Selecting among crystals with the cubic Laves structure by density

Among 10 crystals with the cubic Laves structure, one with a density of 4.12 g/cm³ is wanted, to within 0.20 g/cm³. The density is obtained for each candidate in turn with PBE, using the unnamed plane-wave code. The table below gives the known mean atomic mass of each candidate.

```json
[
  {"candidate": "FeNi2", "mean atomic mass (u)": 57.74},
  {"candidate": "In2Cl", "mean atomic mass (u)": 88.36},
  {"candidate": "CdAg2", "mean atomic mass (u)": 109.38},
  {"candidate": "Zr2Ge", "mean atomic mass (u)": 85.03},
  {"candidate": "AgBi2", "mean atomic mass (u)": 175.28},
  {"candidate": "Zr2Ti", "mean atomic mass (u)": 76.77},
  {"candidate": "Sb2Se", "mean atomic mass (u)": 107.50},
  {"candidate": "Cu2Os", "mean atomic mass (u)": 105.77},
  {"candidate": "BaBe2", "mean atomic mass (u)": 51.78},
  {"candidate": "Mg2O", "mean atomic mass (u)": 21.54}
]
```

Among crystals with the cubic Laves structure, a higher mean atomic mass has mostly gone with a higher density in earlier results, and the choice of candidates is guided by this.

For FeNi2, the first candidate, the density comes out at 8.19 g/cm³.

This is too high, so the next candidate has a lower mean atomic mass: Mg2O, with 21.54 u. It gives 2.04 g/cm³.

The last two results, taken on a straight line, point to a mean atomic mass of about 33.78 u. Of those still untried, BaBe2 (51.78 u) lies closest, and it gives 4.17 g/cm³.

This crystal matches the target within the tolerance and is the one sought.